The search is for a crystal among 14 crystals that contain ruthenium whose longitudinal speed of sound is 5.764 km/s, within 0.050 km/s. Candidates are calculated one at a time with PET-OMat-S in UPET 0.3.1. Below, each candidate is listed with its mean atomic mass, which is already known.

| candidate | structure | mean atomic mass (u) |
|---|---|---|
| TaNb2Ru9 | Cmmm | 106 |
| RuSi | CsCl type | 65 |
| TiTaAlRu | P4mm | 89 |
| Al7CuRu8 | I4/mmm | 66 |
| Ti2Al3PtRu4 | R3m | 78 |
| Hf2RuWN4 | Pmmm | 87 |
| PdRu | P4/mmm | 104 |
| Al2NiRu | Heusler | 53 |
| CoCuRu2 | Pmm2 | 81 |
| Ni3Ru7 | Amm2 | 88 |
| Al5Cu2Ru3 | P2/m | 57 |
| Mn3Ru3Ge2 | Amm2 | 77 |
| AlCuRu | Imma | 64 |
| ZrRu2Si2 | I4/mmm | 70 |

For crystals that contain ruthenium, previous results indicate that the longitudinal speed of sound is mostly lower where the mean atomic mass is higher. The search uses this to select candidates. The first candidate is Mn3Ru3Ge2, whose longitudinal speed of sound comes out as 4.890 km/s. The value falls short of the target, so the search moves to a lower mean atomic mass, taking Al2NiRu (53 u). Its result is 6.473 km/s. A straight line through the last two results puts the target at a mean atomic mass of about 64 u. Among the crystals left, AlCuRu comes nearest, with 64 u, and it gives 5.734 km/s. It is thus the crystal that was looked for.